# Identifying a crystal with a given bulk modulus among crystals of space group P4/mmm

Sequential r2SCAN+rVV10 calculations in VASP are used to identify, among 11 crystals of space group P4/mmm, a crystal with a bulk modulus of 131 GPa within 4 GPa.

Earlier calculations give the volume per atom of each candidate:

```
candidate	volume per atom (Å³)
BaScO2F	14.4
GaInTe2	27.5
YScN2	13.1
HgPbTe2	31.1
MgSnSe2	23.9
LaPbBi2	30.8
HgCdTe2	27.8
MgSnTe2	29.1
GaInSb2	25.8
BaPbBi2	33.4
BaGaO2F	12.8
```

Previous results for crystals of space group P4/mmm establish a tendency for the bulk modulus to be lower where the volume per atom is larger. The search makes use of this.

For GaInSb2, the first candidate, the calculated bulk modulus is 61 GPa. The last value lies below the target. Moving to a smaller volume per atom, BaScO2F (14.4 Å³) is calculated, and 133 GPa is obtained. This crystal meets the criterion. The search ends after two runs.